A target net spin moment per atom among films with (100) faces

Using Quantum ESPRESSO with PBE, net spin moment per atom is calculated candidate by candidate to find which of 8 films with (100) faces reaches 1.2 μB within 0.1 μB.

For each candidate, the mean nearest-neighbour distance from earlier calculations is shown below.

| candidate | crystal structure | film | mean nearest-neighbour distance (Å) |
|---|---|---|---|
| Sr2CoReO6(100) | I4/m | 8.4 Å | 1.98 |
| MnAlGe(100) | P4/nmm | 9.7 Å | 2.51 |
| AlCoNi3Pt(100) | – | 13 Å, Al at the surface | 2.50 |
| TaCrO4(100) | Cmmm | 9.8 Å | 1.92 |
| MnCoSi(100) | Pnma | 5.7 Å | 2.30 |
| Ti3Nb3Se2O10(100) | – | 10 Å, Se at the surface | 2.04 |
| MnP(100) | Pnma | 10.4 Å | 2.28 |
| Fe2CoNi(100) | I4/mmm | 3.6 Å | 2.42 |

Among films with (100) faces, a larger mean nearest-neighbour distance has mostly gone with a larger net spin moment per atom in earlier results. The choice of candidates follows this trend. For TaCrO4(100), the first candidate, the calculated net spin moment per atom is 0.5 μB. Since the value is too low, MnP(100) is tried next, having a larger mean nearest-neighbour distance of 2.28 Å. It yields 0.9 μB. A larger mean nearest-neighbour distance is needed, and Fe2CoNi(100) (2.42 Å) is calculated next, returning 2.1 μB. From a straight line through the two latest points, the target lies near a mean nearest-neighbour distance of 2.31 Å. We calculate MnCoSi(100), at 2.30 Å, and obtain 1.4 μB. The search concluded without a match. Based on the results obtained and the rule guiding the selection, the desired crystal should have a mean nearest-neighbour distance between 2.28 Å and 2.30 Å, yet none of the remaining untried candidates falls within this range. The closest computed value, 1.4 μB, was found for MnCoSi(100).